Target: a volume per atom of 29.20 Å³ for Sr2N (R-3m), tolerance 0.03 Å³. Variable: strain along [0001] under uniaxial stress. Calculations: PBEsol in the unnamed plane-wave code. The set of permitted settings is 0, +0.8, +1.6 and +2.4 %. Runs outside this set are not possible.

Starting at +1.6 %, the calculation gives 29.00 Å³. Stretching a crystal usually gives it more volume. With the value too low, this points to +2.4 % as the next setting. Result: 29.22 Å³.

The target of 29.20 Å³ is met within tolerance, and the search stops here. Interpolating between the runs places the exact value of 29.20 Å³ near +2.327 %.